Suppose a band gap of 4.3 eV is required, within 0.1 eV. Which of 8 crystals of space group Cm that contain nitrogen provides it? We calculate candidates one at a time, using the unnamed code with PBE.

For each candidate, the mean nearest-neighbour distance from earlier calculations is listed here.

| candidate | mean nearest-neighbour distance (Å) |
|---|---|
| Si3Ge2SnN8 | 1.89 |
| YSc2In3N6 | 2.30 |
| Al2BN3 | 1.71 |
| Al2W3MoN6 | 2.08 |
| HfTa3Nb2N6 | 2.19 |
| ScAlGa2In2N6 | 2.00 |
| Al2Sb6PN7 | 2.07 |
| Ga3SbAsPN2 | 2.14 |

Among crystals of space group Cm that contain nitrogen, earlier results show that the band gap is mostly smaller where the mean nearest-neighbour distance is larger. This rule guides the search.

1. To start, we take Si3Ge2SnN8, which gives 1.7 eV.
2. Too low, then. Next is Al2BN3, whose mean nearest-neighbour distance of 1.71 Å is smaller, and it yields 4.3 eV.

Since this crystal meets the target, the search is complete after two runs.